**Strain along [100] under uniaxial stress as a control on the mean nearest-neighbour distance of YScN2 (P4/mmm)**

We ask at which strain along [100] under uniaxial stress the mean nearest-neighbour distance of YScN2 (P4/mmm) reaches 2.3519 Å, within 0.0020 Å, and answer with PBE calculations in Quantum ESPRESSO 7.5. The answer has to come from a fixed set of settings, because runs are possible only at -4.5, -3, -1.5 and 0 %.

A first calculation at 0 % gives 2.3602 Å. The value so far is too high. Since stretching a crystal usually moves its atoms apart, we move to −1.5 %, which gives 2.3530 Å. The result matches 2.3519 Å within the tolerance, which ends the search.